Adjustment of the biaxial strain in the (110) plane to reach a chosen strain normal to the plane for TiN (rock salt)

For TiN (rock salt), we look for the biaxial strain in the (110) plane giving a strain normal to the plane of 1.35 %, accepting results within 0.10 %. The calculations use PBE in SIESTA. No intermediate settings are available, as runs are limited to -2, -1, +1 and +2 %.

At -1 %, the initial run yields 0.64 %. At this point the result is too low. It is known that a crystal that is stretched in a plane usually gets thinner across it, so the search moves to -2 %, obtaining 1.29 %. The result is close enough to 1.35 %, and the search stops here after two runs.